Protocol: setting the lattice parameter a of GaN (wurtzite) through the share of Ga replaced by Al

The question here is which share of Ga replaced by Al gives GaN (wurtzite) a lattice parameter a of 3.1730 Å, to within 0.0020 Å. Calculations with MACE-MPA-0+D3(BJ), run in MACE, are used to answer it. Within this protocol, a run can be made at each of 0, 16.7, 50, 83.3 and 100 %, and at no setting outside this list.

A first calculation at 50 % returns 3.1425 Å. This is too low. One run does not show which way to move, so a second run is made at 16.7 %. It gives 3.1680 Å. The value moved toward the target but did not reach it. Going further, to 0 %, gives 3.1804 Å. The target of 3.1730 Å is bracketed by the neighbouring settings 0 % and 16.7 %, but it is reached by neither of them within the tolerance. The smaller deviation belongs to 16.7 %, with 3.1680 Å. Drawing a straight line between the two results, the target would lie at about 10 %.

Each run mentioned above appears once in the table below, in the order of execution.

```
share replaced (%)   a (Å)
50                  3.1425
16.7                3.1680
0                   3.1804
```